We seek, among 10 crystals of two elements, a crystal with a density of 7.4 g/cm³ to within 0.6 g/cm³. Each candidate is calculated in turn with r2SCAN, using the unnamed code. The candidates are listed below together with their mean atomic mass, which is known already.

```
candidate,structure,mean atomic mass (u)
TaIr3,P6_3/mmc,189
SnC,zinc blende,65
CdTe,zinc blende,120
InSb,wurtzite,118
FePt3,P4/mmm,160
Mg2C,antifluorite,20
Ti3Sn,Pm-3n,66
Li3Sb,I4/mmm,36
HgS,R3m,116
AuPd,P4/mmm,152
```

For crystals of two elements, earlier results suggest a simple guide: a higher mean atomic mass usually comes with a higher density. The choice of candidates follows this rule.

We begin with Li3Sb, for which the calculation gives 3.4 g/cm³. Since the result falls short of the target, we turn to a higher mean atomic mass and take Ti3Sn, with 66 u, which gives 6.1 g/cm³. This is too low, so a crystal with a higher mean atomic mass comes next: HgS, whose mean atomic mass is 116 u. It gives 7.4 g/cm³. The value lies within the tolerance, so this is the crystal the search was meant to find.